I want to find the biaxial strain in the (100) plane at which the mean nearest-neighbour distance of HfMn3Fe3SiGe5 (P2) reaches 2.482 Å, within 0.003 Å, using PBEsol calculations in the unnamed code. I can only run the calculations at -1.6, -0.8, 0, +0.8 and +1.6 %.

First setting tried: -1.6 %. Result: 2.442 Å. So far the result is too low. I know that stretching a crystal usually moves its atoms apart, so the next setting to try was 0 %. It gave 2.475 Å. Still short of the target after a step the right way. I tried +1.6 %, further on: 2.503 Å. The target lies between the results at 0 % and +1.6 %, so I tried +0.8 %, which lies between them. It gives 2.491 Å. No setting hits the target. 0 % and +0.8 % are neighbours, and 2.482 Å lies between their results, but neither is within tolerance. The closest is 0 % with 2.475 Å. A straight line between the two reaches 2.482 Å at about +0.35 %.